We want the share of Au replaced by Ni at which the maximum zone-centre vibration frequency of AuSn (NiAs type) comes to 219.9 cm⁻¹, give or take 5.0 cm⁻¹. Calculations with PET-OMat-S in UPET 0.3.1 should tell us. We can run the calculations at 0, 16.7, 50, 83.3 and 100 % and at no other settings.

The first run, at 16.7 %, gives 190.8 cm⁻¹. This falls short of the target, but from one run the direction is unclear. A run at 83.3 % gives 244.9 cm⁻¹. The straight line through the two most recent runs hits the target around 53 %. At 50 %, the nearest available setting, we get 223.0 cm⁻¹. Close enough to the target of 219.9 cm⁻¹, so we are done after three runs.